# Search over pressure for a target lattice parameter c in Si3Ge4Sn (Amm2)

This record follows a search for the pressure that brings the lattice parameter c of Si3Ge4Sn (Amm2) to 11.280 Å, within 0.010 Å. All runs used PET-MAD-S 1.6 in UPET. Keep in mind that runs exist for 0, 1, 2, 3 and 4 GPa only.

We start at 0 GPa, which gives 11.425 Å. We know that pressure usually shortens the lattice parameters. With the value too high, the next run uses 1 GPa and gives 11.373 Å. A straight line through the two latest points meets the target at roughly 2.8 GPa, so the next run is at the nearest available setting, 3 GPa. It yields 11.278 Å. This meets the target within the tolerance. In total the search took three runs.